### Tuning the maximum zone-centre phonon frequency without LO shift of GaInS2 (single layer) by varying the biaxial strain in its plane

This search looked for the biaxial strain in its plane that gave GaInS2 (single layer) a maximum zone-centre phonon frequency without LO shift of 305.3 cm⁻¹, within 1.0 cm⁻¹. The maximum zone-centre phonon frequency without LO shift was calculated with PBE, using GPAW 26.7.0. Runs were possible only at the settings -2, -1, 0, +1 and +2 %, so the calculations were limited to these values.

The first run, at 0 %, gave 320.0 cm⁻¹. The value was above the target. Since one run could not show the direction, a second run was made at −1 %, which gave 327.3 cm⁻¹. A linear estimate based on the last two runs gave about +2.0 %. The run at the nearest available setting, +2 %, gave 305.0 cm⁻¹. This met the target of 305.3 cm⁻¹ within the tolerance, so the search was complete.